We want to find the biaxial strain in the (001) plane at which Ga2SbAs (Pmm2) has a density of 5.284 g/cm³, give or take 0.006 g/cm³. To find it, we run MACE-MPA-0 calculations in MACE. The available settings are limited to -1, 0, +1 and +2 %.

At +2 %, the first calculation yields 5.152 g/cm³. Our current value is too low, and stretching a crystal usually lowers its density. The search therefore moves to 0 %, which gives 5.232 g/cm³.

The last two runs, joined by a straight line, put the target at roughly -1.3 %. At -1 %, the closest setting to that, the result is 5.280 g/cm³. The result falls within the tolerance, so the search is finished after three runs.